### Finding the pressure that gives GaN (wurtzite) the wanted lattice parameter a

We look for the pressure that gives GaN (wurtzite) a lattice parameter a of 3.2008 Å, within 0.0020 Å. Each run is a PBE calculation in VASP. Only the settings 0, 1.5, 3, 4.5 and 6 GPa can be used for the runs.

The first run is at 4.5 GPa. It gives 3.1913 Å. The value so far is too low. Since pressure usually shortens the lattice parameters, we move to 1.5 GPa. It gives 3.2087 Å. We draw a straight line through the last two results. It meets the target at about 2.9 GPa. We run at 3 GPa, the closest setting we have, and get 3.1999 Å. This is close enough to 3.2008 Å. We stop after three runs.